**Finding the strain along [0001] under uniaxial stress that gives Zn2Cd2SeS3 (R3m) a target minimum direct gap**

For Zn2Cd2SeS3 (R3m) we ask which strain along [0001] under uniaxial stress gives a minimum direct gap of 0.762 eV within 0.020 eV. The answer comes from a series of r2SCAN calculations carried out in VASP. We can only run the calculation at the following settings: -1.5, 0, +1.5 and +3 %.

We start at 0 % and obtain 0.969 eV.
The value is above the target, but one run does not show the direction. So we try +3 %, which gives 0.761 eV.
Since this lies within the tolerance, we stop here.
Interpolated between the runs, exactly 0.762 eV corresponds to about +2.99 %.